Target transverse speed of sound: candidates from crystals that contain arsenic

This search goes through 17 crystals that contain arsenic one at a time, calculating the transverse speed of sound with PET-OMat-S in UPET, until one reaches 2.4 km/s within 0.1 km/s. The mean atomic mass is available for all the candidates, as follows.

\begin{tabular}{lrr}
\hline
candidate & structure & mean atomic mass (u) \\
\hline
Sc2AgAsSe2 & I-4m2 & 72 \\
Mg2Si2As3P & C2 & 45 \\
Cu3AsSe3S & R3m & 67 \\
Al6Ag2AsP3Te4 & Fmm2 & 66 \\
Cr2Cu2AsP & P4mm & 56 \\
Ga3In4Sb6As & R3m & 105 \\
Al3AsP2 & Imm2 & 36 \\
ZrTiNi8As4 & Cmmm & 65 \\
Li4Zn4As3P & P-43m & 45 \\
In4SbAs2P & Cmmm & 95 \\
GaIn6SbAs6 & R3m & 95 \\
AlGaSbAs & Pmm2 & 73 \\
CdSiAs2 & R3m & 73 \\
CrNiAs2 & P-3m1 & 65 \\
Al5GaIn2As8 & Imm2 & 65 \\
Ga3InAs2N2 & Fmm2 & 63 \\
In5As2P3 & I-4m2 & 82 \\
\hline
\end{tabular}

Earlier results for crystals that contain arsenic show that those with a higher mean atomic mass mostly have a lower transverse speed of sound, which guides the choice here.

The calculation for AlGaSbAs, the first candidate, gives 2.7 km/s. Too high. Moving to a higher mean atomic mass, we try In5As2P3 (82 u), which gives 2.4 km/s. That matches the target of 2.4 km/s. Search closed after two runs.